Finding the shear strain between [010] and [001] that gives TiO2 (Pbca) a desired minimum direct gap

Suppose we need the minimum direct gap of TiO2 (Pbca) to be 2.527 eV, within 0.007 eV. Calculations with PBE in Quantum ESPRESSO tell us which shear strain between [010] and [001] achieves this. Calculations are available only at the following settings: 0, +1.8, +3.6 and +5.4 %.

The first run, at 0 %, gives 2.383 eV. The opening run was placed at the edge of the range of settings. Its result fell short of the target, which leaves only the settings on one side to explore. Moving to +3.6 % gives 2.449 eV. Continuing in the same direction to +5.4 % gives 2.526 eV, as the previous step had not gone far enough. This is close enough to 2.527 eV to end the search, which took three runs in total.